The study searches 9 point defects in crystals that contain aluminium for one with a defect formation energy of 2.44 eV, within 0.10 eV. We compute the defect formation energy for one candidate after another, using r2SCAN in GPAW.

The table below lists the maximum shift of a host atom of every candidate from earlier calculations.

| candidate | crystal structure | defect | max. shift of a host atom (Å) |
|---|---|---|---|
| AlF3 | ReO3 type | H interstitial, cell of 33 atoms | 0.010 |
| AlGa7As8 | Pm | As vacancy (site 5 of 6), cell of 31 atoms | 0.712 |
| AlCo | CsCl type | Co vacancy, cell of 31 atoms | 0.067 |
| YAl2 | cubic Laves | Al vacancy, cell of 23 atoms | 0.035 |
| Al2AsP | R3m | P vacancy, cell of 27 atoms | 0.515 |
| AlGa2Sb3 | Pm | Sb vacancy (site 4 of 6), cell of 23 atoms | 0.510 |
| Al4As3P | R3m | P-on-As antisite (site 1 of 3), cell of 32 atoms | 0.065 |
| AlGaCu | half-Heusler | Cu vacancy, cell of 23 atoms | 0.082 |
| Al2GaAs3 | P3m1 | As-on-Ga antisite, cell of 24 atoms | 0.182 |

Earlier results for point defects in crystals that contain aluminium show that those with a larger maximum shift of a host atom mostly have a higher defect formation energy. This guides the choice of candidates. We begin with the P-on-As antisite in Al4As3P, which gives −0.22 eV. Too low. The next candidate, the P vacancy in Al2AsP, has a larger maximum shift of a host atom (0.515 Å) and yields 4.88 eV. The result exceeds the target. We therefore pick the Cu vacancy in AlGaCu, whose maximum shift of a host atom is smaller at 0.082 Å, and obtain 1.30 eV. A linear estimate from the last two results suggests a maximum shift of a host atom of about 0.220 Å. Among those left, the As-on-Ga antisite in Al2GaAs3 is closest with 0.182 Å. Its result is 2.35 eV. This crystal is the one the search looks for, so it ends here.